Search among films that contain tin for a target surface energy

The aim was to find which of 12 films that contain tin had a surface energy of 0.826 J/m², within 0.030 J/m². The surface energy was calculated for one candidate at a time with WC in SIESTA.

Each candidate's mean nearest-neighbour distance, as obtained in earlier calculations, is given in the following table.

| candidate | crystal structure | film | mean nearest-neighbour distance (Å) |
|---|---|---|---|
| Sr2SnO4(110) | Cmce | 5.2 Å | 2.1439 |
| NiAuPdSn(11-20) | P3m1 | 4.0 Å | 2.5118 |
| CdSn2Te3(10-10) | P-3m1 | 7.8 Å | 2.9193 |
| SnO2(001) | rutile | 8.0 Å | 2.0364 |
| Ba2SnO4(001) | I4/mmm | 13.4 Å | 2.2612 |
| Cu2SnTe3(010) | Imm2 | 12.9 Å | 2.5841 |
| SnS2(110) | I-42d | 7.8 Å | 2.3708 |
| PtSn2(111) | fluorite | 3.7 Å | 2.7990 |
| GeSnO4(100) | Cmmm | 6.5 Å | 1.9184 |
| CuSn4(110) | Ccce | 8.3 Å | 2.6818 |
| Ge4SnTe4S(11-20) | R3m | 8.4 Å | 2.7299 |
| CuAuSn2(10-10) | P-3m1 | 11.0 Å | 2.6572 |

The search drew on earlier results for films that contain tin, in which a larger mean nearest-neighbour distance mostly coincided with a lower surface energy. For NiAuPdSn(11-20), the first candidate, the result was 1.238 J/m². Since the value exceeded the target, PtSn2(111) was chosen for its larger mean nearest-neighbour distance of 2.7990 Å. Its result was 0.816 J/m². With this result inside the tolerance, the crystal was identified and no further candidates were examined. The search used two runs.